Volume per atom of CuAgPdSn (R3m) as a function of pressure

The target is a volume per atom of 14.80 Å³ for CuAgPdSn (R3m), with a tolerance of 0.06 Å³. The setting varied is pressure, and each point is calculated with PBEsol in VASP 6.6.1. Calculations are available only at 0, 3, 6, 9 and 12 GPa.

Starting from 0 GPa gives 15.93 Å³. The value so far is too high. Since pressure lowers the volume per atom, the next run uses 3 GPa, which gives 15.59 Å³. A linear estimate from the last two points gives about 10.0 GPa. The closest setting available, 9 GPa, gives 15.03 Å³. A straight line through the last two runs reaches the target at about 11.5 GPa. The nearest available setting is 12 GPa, which gives 14.79 Å³. With the result this close to 14.80 Å³, within the tolerance, no further runs are needed. The search took four runs.